The question is which of 11 molybdenum vacancies has a defect formation energy of 5.5 eV, within 0.1 eV. The defect formation energy is calculated one candidate at a time with PBE+D3(BJ) in VASP.

Earlier calculations give the outward shift of the neighbours for every candidate. The following table lists them.

| candidate | crystal structure | defect | mean outward shift of neighbours (Å) |
|---|---|---|---|
| WMo2Se3S3 | Cm | Mo vacancy (next to 2 S and 4 Se), cell of 26 atoms | -0.032 |
| Mo2TeSeS2 | P3m1 | Mo vacancy (next to 3 S and 3 Te), cell of 23 atoms | -0.069 |
| WMoS4 | R3m | Mo vacancy, cell of 23 atoms | -0.018 |
| Mo4Se7S | Cm | Mo vacancy (site 3 of 4), cell of 23 atoms | -0.017 |
| MoTeS | P-3m1 | Mo vacancy (next to 6 S), cell of 35 atoms | 0.203 |
| TiWMo2Se8 | P-6m2 | Mo vacancy, cell of 35 atoms | -0.012 |
| VMoSe2S2 | P3m1 | Mo vacancy, cell of 23 atoms | -0.030 |
| WMo3S8 | Imm2 | Mo vacancy (site 2 of 2), cell of 23 atoms | -0.006 |
| Mo4Se3S5 | P3m1 | Mo vacancy (site 2 of 4), cell of 35 atoms | -0.110 |
| Mo2TeS3 | P3m1 | Mo vacancy (next to 3 S and 3 Te), cell of 23 atoms | -0.067 |
| VWMo2Se8 | P-6m2 | Mo vacancy, cell of 35 atoms | -0.032 |

The choice of candidates follows a trend seen in earlier results for molybdenum vacancies. In these, a larger outward shift of the neighbours usually comes with a higher defect formation energy.

First, the Mo vacancy in Mo4Se7S is calculated. The result is 5.3 eV.

Too low, so we move to a larger outward shift of the neighbours. The candidate is the Mo vacancy in TiWMo2Se8, at -0.012 Å. The calculation yields 5.5 eV.

The tolerance is met by this crystal. The search took two runs in total.